**Locating the biaxial strain in the (001) plane at which Mg2AlAgSe4 (I-42m) attains a target minimum direct gap**

At which biaxial strain in the (001) plane does the minimum direct gap of Mg2AlAgSe4 (I-42m) come to 1.484 eV, within 0.005 eV? This question is addressed by LDA calculations performed with CP2K 2026.2. No settings other than 0, +0.8, +1.6 and +2.4 % were included in the calculations.

A first run is performed at 0 % and gives 1.583 eV. The starting setting lay at the end of the available range and produced a value that was too high. Only settings on one side are thus admissible, and +1.6 %, tested next, gives 1.517 eV. A linear estimate based on the last two runs places the target near +2.40 %. The closest setting available is +2.4 %, which yields 1.486 eV. The target is reproduced within the tolerance, and the search terminates at this point.